# The pressure at which AlGaO3 (Cm) reaches the wanted band gap

The question was at which pressure the band gap of AlGaO3 (Cm) reaches 3.39 eV, to within 0.01 eV. I've tried to answer it with PBEsol+D3(BJ) calculations in SIESTA. I should mention that the crystal structures were relaxed beforehand with PBEsol, not with the method used here. The calculations can only be run at 0, 1.5, 3 and 6 GPa.

I started at 0 GPa, which gave 3.13 eV. The opening run took the setting at one limit of the range and fell short. Every remaining candidate therefore lay on one side, and 3 GPa came next, giving 3.27 eV. A linear estimate from the last two points puts the target at roughly 5.6 GPa, so the next run was at 6 GPa, the closest available setting, giving 3.39 eV. That falls within the tolerance, so no further runs were needed.